The task is to identify which of 11 crystals that contain tellurium has a minimum direct gap of 0.574 eV within 0.080 eV. Candidates are calculated one after another with PBE+D3(BJ), using VASP 6.6.1. The mean nearest-neighbour distance of each candidate, known from earlier calculations, is listed in the following table.

| candidate | structure | mean nearest-neighbour distance (Å) |
|---|---|---|
| Bi3SbTe6 | R3m | 3.0838 |
| LaGaTe3 | P3m1 | 2.8409 |
| WMoTe2S2 | Cm | 2.5136 |
| MoSnTeO8 | P3m1 | 1.8128 |
| Ga8Te3Se3S2 | Pm | 2.4612 |
| Sc2Sb2Te3Se3 | Pm | 2.8422 |
| Hg2TeO3 | Pma2 | 2.0132 |
| Li2TeO3 | C2/c | 1.8998 |
| Mo2TeSe3 | Pmn2_1 | 2.5602 |
| BiTeI | P6_3mc | 3.1190 |
| YSb3Te6 | R3m | 3.0184 |

Among crystals that contain tellurium, earlier results indicate that the minimum direct gap is mostly smaller where the mean nearest-neighbour distance is larger. This trend was used in selecting candidates.

Starting with Li2TeO3, a value of 3.566 eV is obtained. This result is too high, so a crystal with a larger mean nearest-neighbour distance is taken next: Bi3SbTe6, with a mean nearest-neighbour distance of 3.0838 Å. It gives 0.163 eV. Assuming a linear relation between the last two points, the target corresponds to a mean nearest-neighbour distance of roughly 2.9408 Å. Among the candidates left, YSb3Te6 is closest at 3.0184 Å, and it yields 0.328 eV. A crystal with a smaller mean nearest-neighbour distance is required because the result lies below the target. Sc2Sb2Te3Se3, with a mean nearest-neighbour distance of 2.8422 Å, is calculated next and gives 0.514 eV. This is within the tolerance of the target, 0.574 eV, and this crystal is therefore identified as the one sought. The search ended after four runs.